This experiment searches 10 films with (101) faces for a density of states near the Fermi level of 0.93 states/eV per atom, with a tolerance of 0.03 states/eV per atom. The density of states near the Fermi level of each candidate is obtained separately with PBEsol in GPAW. Earlier calculations give the following values of mean nearest-neighbour distance for the candidates.

| candidate | crystal structure | film | mean nearest-neighbour distance (Å) |
|---|---|---|---|
| YB2C2(101) | P4/mbm | 10.2 Å | 1.71 |
| Zr2Ni(101) | I4/mcm | 8.0 Å | 2.59 |
| Hf4NiP(101) | P4/mcc | 8.0 Å | 2.60 |
| FeGe2(101) | I4/mcm | 7.5 Å | 2.42 |
| CoPtSi4(101) | P4/mmm | 9.6 Å | 2.33 |
| Al3Ru2(101) | I4/mmm | 9.0 Å | 2.51 |
| W2B(101) | I4/mcm | 9.0 Å | 2.31 |
| TiGa(101) | P4/mmm | 9.1 Å | 2.74 |
| LaCo2P2(101) | I4/mmm | 7.1 Å | 2.31 |
| BaCu2AsP(101) | – | 8 Å, P at the surface | 2.49 |

Earlier results for films with (101) faces show that those with a larger mean nearest-neighbour distance mostly have a higher density of states near the Fermi level. This guides the choice of candidates.

Candidate 1: BaCu2AsP(101). Result: 0.36 states/eV per atom.

This is too low, so a crystal with a larger mean nearest-neighbour distance is taken next: TiGa(101), with 2.74 Å. It gives 1.07 states/eV per atom.

Joining the two latest results by a straight line places the target near a mean nearest-neighbour distance of 2.69 Å. Hf4NiP(101), with 2.60 Å, is the nearest remaining candidate and yields 0.94 states/eV per atom.

The result matches the target of 0.93 states/eV per atom, so this crystal is the one looked for, found after three runs.